The task is to find the biaxial strain in the (110) plane giving WSi2 (I4/mmm) a density of 9.847 g/cm³, to within 0.010 g/cm³. Runs are done with PBEsol in VASP. The available settings are limited to -0.5, 0, +0.5 and +1 %.

At 0 %, the first run gives 9.930 g/cm³. The value so far is too high. Since stretching a crystal usually lowers its density, the next run used +1 %, which gave 9.768 g/cm³.

A linear estimate from the last two runs puts the target near +0.51 %. We run at +0.5 %, the closest available setting, and get 9.848 g/cm³. The result meets the target of 9.847 g/cm³ within tolerance, and the search is complete.

The table lists every run above in the order it was made.

```
strain (%)  density (g/cm³)
0                     9.930
1                     9.768
0.5                   9.848
```